### Search over pressure for a target volume per atom of CsPbI3 (cubic perovskite)

It is to be determined at which pressure the volume per atom of CsPbI3 (cubic perovskite) is 47.802 Å³, with a tolerance of 0.200 Å³. PBEsol calculations in the unnamed plane-wave code are used for this. Calculations can be carried out only at the following settings: 0, 0.5, 1 and 2 GPa.

A first run was made at 0 GPa, giving 49.073 Å³.
It is known that pressure lowers the volume per atom. As the current value is too high, 0.5 GPa is chosen for the next run, and a value of 47.767 Å³ is obtained.
The value is accepted, since it falls within the tolerance of the target. The search ends after two runs.